### In4AsP3 (R-3m): biaxial strain in the (10-10) plane required for a given mean nearest-neighbour distance

For In4AsP3 (R-3m), the mean nearest-neighbour distance is to be brought to 2.742 Å, within 0.002 Å, by choice of biaxial strain in the (10-10) plane. Each run is a calculation with MACE-MPA-0 in MACE. The set of settings for which results can be obtained is limited to -2.4, -1.6, -0.8 and 0 %.

A first calculation at 0 % returns 2.761 Å. The last result is too high, and stretching a crystal usually moves its atoms apart. Accordingly, -1.6 % is tried next. It yields 2.741 Å. The deviation from the target 2.742 Å is within the tolerance. The search ends here. The interpolated setting for exactly 2.742 Å is about -1.520 %.